### Finding the strain along [110] under uniaxial stress at which Zr3GeO8 (I-42m) reaches a target uniaxial stress

Question: at which strain along [110] under uniaxial stress does the uniaxial stress of Zr3GeO8 (I-42m) reach 3.45 GPa, within 0.40 GPa? Calculations with rigid-ion Morse in LAMMPS answer it. Runs are possible only at -2, -1, +1 and +2 %.

A run at −1 % opens the search with −1.97 GPa. The current result is too low. It is known that more stretching needs more tensile stress. This points to +1 %, which gives 1.86 GPa. The linear estimate from the last two runs is about +1.8 %. We run at +2 %, the closest available setting, and get 3.65 GPa. The value falls within the tolerance. No further run is needed.